Searching films with (11-20) faces for a target ionisation energy

Goal of this workflow: among 13 films with (11-20) faces, find one whose ionisation energy is within 0.1 eV of 5.4 eV. The candidates are calculated one at a time in GPAW at the PBEsol level. Structure relaxation was done in an earlier step, using LDA.

For reference, the candidates and their band gaps from earlier calculations are:

\begin{tabular}{lrrr}
\hline
candidate & crystal structure & film & band gap (eV) \\
\hline
Na2YTlF8(11-20) & – & 8 Å, Tl at the surface & 3.60 \\
Cd2TeS(11-20) & P3m1 & 6.5 Å & 1.80 \\
Al2GaP3(11-20) & P3m1 & 5.8 Å & 0.34 \\
Ga2SbP(11-20) & R3m & 8.1 Å & 0.87 \\
NaYF4(11-20) & – & 8 Å, Y at the surface & 6.16 \\
ZnCdO2(11-20) & R3m & 10.0 Å & 0.69 \\
GaInAsN(11-20) & R3m & 7.1 Å & 0.23 \\
Ga2AsP(11-20) & R3m & 9.7 Å & 0.72 \\
LiGaO2(11-20) & R-3m & 4.3 Å & 2.11 \\
GaAlP2(11-20) & P3m1 & 9.6 Å & 1.61 \\
BiSb(11-20) & R3m & 6.6 Å & 0.22 \\
Na2YScF8(11-20) & – & 8 Å, Sc at the surface & 6.54 \\
HfSiC2(11-20) & P3m1 & 10.0 Å & 1.35 \\
\hline
\end{tabular}

Previous results for films with (11-20) faces show ionisation energy mostly increasing with band gap, so the candidates are chosen with that in mind. Our first calculation is for Ga2AsP(11-20), with a result of 5.1 eV. We need to go up, so we try HfSiC2(11-20), whose band gap of 1.35 eV is larger. The calculation gives 3.8 eV. For HfSiC2(11-20), the value went the wrong way despite the rule of thumb. The band gap does not tell the whole story. Since we fell short, the next choice is Na2YTlF8(11-20), with a larger band gap of 3.60 eV. Its result is 7.8 eV. The last two results, joined by a straight line, point to a band gap near 2.25 eV. Running LiGaO2(11-20), whose band gap of 2.11 eV is the nearest among those left, gives 5.4 eV. Since the value is within the tolerance, this is the crystal the search was meant to find.